# Strain along [100] under uniaxial stress as a means to set the volume per atom of In6Se7 (P2_1/m)

At which strain along [100] under uniaxial stress does the volume per atom of In6Se7 (P2_1/m) reach 27.207 Å³, within 0.020 Å³? We answer this with SevenNet-0 calculations in SevenNet. The accessible settings are restricted to -2, -1, 0, +1 and +2 %.

We begin at 0 % and obtain 27.135 Å³. The value is too low. Since stretching a crystal usually gives it more volume, the next setting is +2 %, which gives 27.310 Å³. Linear estimation puts the target at about +0.8 %. The nearest setting available is +1 %, giving 27.220 Å³. This is within tolerance, and the search ends.